## Target mean nearest-neighbour distance of GaSe (P6_3/mmc) and the corresponding biaxial strain in the (0001) plane

We require the biaxial strain in the (0001) plane that brings the mean nearest-neighbour distance of GaSe (P6_3/mmc) to 2.459 Å (tolerance 0.001 Å). Runs were made with UPET at the PET-OMat-S+D3(BJ) level. The settings that can be calculated are -0.8, 0, +0.8 and +1.6 %. Values in between cannot be run.

A first calculation at +1.6 % yields 2.476 Å. The value so far is too high. Since stretching a crystal usually moves its atoms apart, the next setting is 0 %, on the side this indicates. It gives 2.465 Å. Drawing a straight line through the two most recent results puts the target near -0.87 %. At -0.8 %, the closest available setting, the result is 2.459 Å. This is within tolerance of the target, so the search ends after three runs.

The following table summarises every run, in the sequence in which each was made.

```
strain (%)  mean nearest-neighbour distance (Å)
1.6                                       2.476
0                                         2.465
-0.8                                      2.459
```